Which of 10 crystals of two elements comes to a maximum zone-centre phonon frequency without LO shift of 231 cm⁻¹, give or take 9 cm⁻¹? To find out, PBEsol calculations in GPAW are run for one candidate at a time.

The mean atomic mass of every candidate is already known and is listed below.

\begin{tabular}{lr}
\hline
candidate & mean atomic mass (u) \\
\hline
Hg3Sb (Pmmm) & 180.9 \\
GeC (rock salt) & 42.3 \\
LuMg3 (Cu3Au type) & 62.0 \\
CoCu (P-3m1) & 61.2 \\
CrIr3 (Cu3Au type) & 157.2 \\
CePt (CsCl type) & 167.6 \\
LiZn (CsCl type) & 36.2 \\
TiCo3 (Cu3Au type) & 56.2 \\
HfH2 (fluorite) & 60.2 \\
Ti3Al (P6\_3/mmc) & 42.6 \\
\hline
\end{tabular}

Within crystals of two elements, previous results suggest that a higher mean atomic mass usually comes with a lower maximum zone-centre phonon frequency without LO shift, so the mean atomic mass serves as a guide.

First to be calculated is HfH2, which comes out at 1289 cm⁻¹.

Since the result lies above the target, the next candidate should have a higher mean atomic mass. The crystal Hg3Sb, with 180.9 u, gives 129 cm⁻¹.

By a linear estimate from the last two results, the target corresponds to a mean atomic mass near 170.3 u. The closest remaining candidate is CePt (167.6 u), which yields 100 cm⁻¹.

The result for CePt moved away from the target, against the rule of thumb, so the mean atomic mass is clearly not all that counts. The search continues nonetheless. To bring the result up, a crystal with a lower mean atomic mass is needed, and CrIr3, with a mean atomic mass of 157.2 u, gives 187 cm⁻¹.

Since the result lies below the target, the next candidate should have a lower mean atomic mass. The crystal LuMg3, with 62.0 u, gives 230 cm⁻¹.

The result lies within the allowed deviation from the target, and this crystal ends the search.